The biaxial strain in the (001) plane at which Ba2RuSnO6 (P4/mmm) reaches a set density

This section looks for the biaxial strain in the (001) plane that gives Ba2RuSnO6 (P4/mmm) a density of 7.499 g/cm³, within 0.010 g/cm³. All runs use PBEsol in the unnamed code. Calculations are available only at -1, -0.5, 0 and +1 %.

The starting point is +1 %. There the value is 7.298 g/cm³. A result that is too low calls for a change of setting. The change is chosen because stretching a crystal usually lowers its density. -0.5 % is taken next. It yields 7.449 g/cm³. A linear estimate gives about -1.00 %. The run is made at -1 %, as close as the settings allow. The result is 7.500 g/cm³. This is within the tolerance. The search ends here.